Among 14 crystals that contain molybdenum, the search is for a crystal with a minimum direct gap of 1.02 eV, within 0.03 eV, and the candidates are taken one by one and calculated with PBE+D3(BJ) using VASP. For each of the candidates, the volume per atom is known from previous calculations, as summarised in the table that follows.

```
candidate   structure  volume per atom (Å³)
W3MoS8            R3m                  17.3
Mo3Te2S4           Cm                  19.4
WMoTeSe3         Imm2                  20.9
Mo4Te2Se5S         Pm                  20.4
W2Mo2Te3S5         Cm                  20.8
WMoS4              Pm                  17.3
Mo2TeSe2S          Cm                  20.1
TaReMo2S8        Imm2                  17.5
MoTeSe             Cm                  22.0
WMoSe4           C2/m                  19.8
WMoS4            Pmma                  17.3
WMo3Se8          Pmm2                  19.8
WMo3S8           Imm2                  17.3
Mo2TeSeS2          Cm                  19.3
```

Previous results for crystals that contain molybdenum suggest an opposing trend: where the volume per atom is larger, the minimum direct gap is mostly smaller, and the search draws on this.

The search opens with WMoTeSe3, for which the minimum direct gap comes to 0.86 eV.

The result is too low, so a candidate with a smaller volume per atom is needed, and WMoSe4, at 19.8 Å³, gives 1.20 eV.

A straight line through the last two results puts the target at a volume per atom of about 20.4 Å³. Among the remaining candidates, Mo4Te2Se5S comes nearest, with 20.4 Å³, and it gives 1.01 eV.

With this result, the crystal in question is identified as the one that was sought, after three runs in total.